**Finding the pressure that gives BAs (zinc blende) a chosen maximum zone-centre phonon frequency without LO shift**

The aim here is a maximum zone-centre phonon frequency without LO shift of 695 cm⁻¹ for BAs (zinc blende), to within 3 cm⁻¹, by adjusting the pressure. Each trial is a calculation with PBE in VASP. Only the following settings can be computed: 0, 3, 6, 9 and 12 GPa.

The search opens at 0 GPa, with a result of 679 cm⁻¹. The first run already used a setting at one end of the available range, and its result came out too low. That leaves only settings on one side to try, so the next run uses 6 GPa. It gives 708 cm⁻¹. A straight line through the last two runs reaches the target at about 3.3 GPa. The nearest available setting is 3 GPa, which gives 694 cm⁻¹. This result is within the tolerance, which brings the search to an end.